# Solution: a crystal among crystals that contain niobium with a set formation energy

We search 13 crystals that contain niobium for a formation energy of -2.42 eV/atom, allowing 0.10 eV/atom. The candidates are calculated one after another with LDA, using SIESTA 5.4.2. The mean nearest-neighbour distance of the candidates, from earlier calculations, is as follows.

```
candidate	mean nearest-neighbour distance (Å)
NbPt2Te2Se4 (C2/m)	2.586
NbAlRu2 (P4/mmm)	2.628
Ba2TiNbO6 (P4/mmm)	2.152
TaNbP2 (Imm2)	2.501
NbMoSe2S2 (P3m1)	2.467
TiTaNbSi6 (P2)	2.542
Hf2NbW2N5 (Cm)	2.145
HfNb3O8 (Immm)	2.023
ZrNb2WSe8 (Imm2)	2.584
Sc2TaNbO8 (P1)	1.982
NbPBr (P-6m2)	2.568
Ti5Nb2N7 (C2/m)	2.089
Ta3NbO10 (Cm)	1.916
```

For crystals that contain niobium, earlier results show that mean nearest-neighbour distance and formation energy mostly rise together: a larger mean nearest-neighbour distance usually means a higher formation energy. The choice follows from this.

First, ZrNb2WSe8 is calculated. The result is -0.85 eV/atom. Too high. A smaller mean nearest-neighbour distance should help, so the next candidate is Ba2TiNbO6, with a mean nearest-neighbour distance of 2.152 Å. It gives -3.56 eV/atom. To bring the value up, we pick a crystal whose mean nearest-neighbour distance is larger: NbMoSe2S2, at 2.467 Å. The result is -1.02 eV/atom. To summarize the outcome: the wanted crystal should have a mean nearest-neighbour distance between 2.152 Å and 2.467 Å, judging by the results and by the rule used throughout. None of the untried candidates lies there, so the search stops without a match. For reference, the closest value is -3.56 eV/atom, found for Ba2TiNbO6.